### Share of Sc replaced by Al required for a target volume per atom in Sc5GaN6 (C2/m)

For Sc5GaN6 (C2/m), the share of Sc replaced by Al that gives a volume per atom of 10.40 Å³ within 0.10 Å³ is determined with PBEsol, using VASP 6.6.1. The available settings are limited to 0, 20, 60, 80 and 100 %.

The search is started at 80 %, where 9.01 Å³ is obtained. A second run at 20 % is needed, because the first value is too low and one run gives no direction. It yields 10.46 Å³.

With this, 10.40 Å³ is reached within the tolerance, and no further setting is tried. Interpolated between the calculated points, the setting for exactly 10.40 Å³ is about 22.5 %.